Maximum zone-centre phonon frequency without LO shift among crystals that contain tin

Which of 14 crystals that contain tin has a maximum zone-centre phonon frequency without LO shift of 804.38 cm⁻¹, within 30.00 cm⁻¹? The maximum zone-centre phonon frequency without LO shift is calculated with PET-OMat-S in UPET, one candidate at a time.

The table lists the bulk modulus of each candidate from earlier calculations.

```
candidate   structure  bulk modulus (GPa)
HfTi5Sn4         P4/m              103.41
Hf2SiSnO8        Imm2              202.32
SiGeSnN4       P2_1/m              164.69
PtIr3Sn4           R3              140.55
HfPt2SnS8        C2/m               42.03
Nb2SnC       P6_3/mmc              156.72
CoNiSn8          C222               53.13
Ti3Sn      Cu3Au type               94.75
HfSnO4           Cmmm              189.19
Sc3SnN          Pm-3m              103.11
Ge7Sn3            R3m               46.75
BaSnS2           R-3m               45.23
GeSn5N8          R-3m              160.94
MgSnTe2          R-3m               42.31
```

For crystals that contain tin, bulk modulus and maximum zone-centre phonon frequency without LO shift mostly rise together in earlier results. A higher bulk modulus thus points to a higher maximum zone-centre phonon frequency without LO shift. This rule is limited to crystals that contain tin. The search begins with GeSn5N8. The result is 709.67 cm⁻¹. This is too low. The next candidate should have a higher bulk modulus. HfSnO4, at 189.19 GPa, gives 737.17 cm⁻¹. Since the result is too low, the next choice is Hf2SiSnO8, with a higher bulk modulus of 202.32 GPa. The calculation gives 809.27 cm⁻¹. This is within the tolerance. The search is complete.